## Finding the biaxial strain in the (001) plane that gives ZrTaCoSi2 (I-4m2) a chosen mean nearest-neighbour distance

Using PET-OMat-S in UPET 0.3.1, we look for the biaxial strain in the (001) plane that brings the mean nearest-neighbour distance of ZrTaCoSi2 (I-4m2) to 2.495 Å, within 0.001 Å. You may choose only among -3, -2, -1 and 0 %, since no other settings can be run.

As a starting point, we take 0 %. The result is 2.500 Å.

We know that stretching a crystal usually moves its atoms apart. With the current value too high, this points to −1 % as the next setting, which gives 2.495 Å.

This meets the tolerance, and the search finishes.